### Which of the crystals of two elements has the wanted density

Among 9 crystals of two elements, we looked for one with a density of 2.03 g/cm³, allowing 0.20 g/cm³, and evaluated the candidates one by one with PBE in the unnamed plane-wave code.

The candidates and their known mean atomic mass are as follows.

```
candidate  structure  mean atomic mass (u)
InH        rock salt                    58
MoH3          P6/mmm                    25
RbH2        P6_3/mmc                    29
Al2H          P4/mmm                    18
TiSi2           C2/m                    35
KH2             R-3m                    14
ReBi       CsCl type                   198
CdGe3         I4/mmm                    83
Ga2O3           R-3c                    37
```

For crystals of two elements, earlier results show a higher density mostly where the mean atomic mass is higher, so this trend guides the search.

For ReBi, the first candidate, the density is 16.76 g/cm³. Since the result is too high, we chose Al2H, whose mean atomic mass is lower at 18 u, and obtained 2.14 g/cm³. This is within the tolerance, so the crystal sought has been found after two runs.